Setting pressure to obtain a target density for LaAl2 (cubic Laves)

This search looked for the pressure that brought the density of LaAl2 (cubic Laves) to 5.169 g/cm³, with a tolerance of 0.020 g/cm³, using PET-OMAD-S in UPET. The set of settings at which runs could be made was restricted to 0, 1.5, 3, 4.5 and 6 GPa.

A first calculation was made at 4.5 GPa. The result was 5.277 g/cm³. At this point the result was too high. It is known that pressure raises the density. The search therefore moved to 3 GPa, which gave 5.177 g/cm³. With the result within the tolerance around the target of 5.169 g/cm³, the search was complete after two runs.